The question was at which strain along [11-20] under uniaxial stress the volume per atom of GaAlN2 (R3m) comes to 10.860 Å³, within 0.009 Å³. We answered it with PBEsol calculations in VASP 6.6.1. The accessible settings are restricted to -1.5, -0.75, 0, +0.75 and +1.5 %.

The first run, at 0 %, gave 10.921 Å³. So far the result is too high. It is known that stretching a crystal usually gives it more volume. The search therefore moves to -0.75 %. There the value is 10.879 Å³. The last run approached the target but did not reach it. The next run, further along at -1.5 %, yielded 10.836 Å³. The search ends without a suitable setting. The neighbouring settings -1.5 % and -0.75 % bracket the target of 10.860 Å³. Both results lie outside the tolerance. The nearer result is 10.879 Å³, obtained at -0.75 %. Linear interpolation places the target at about -1.08 %.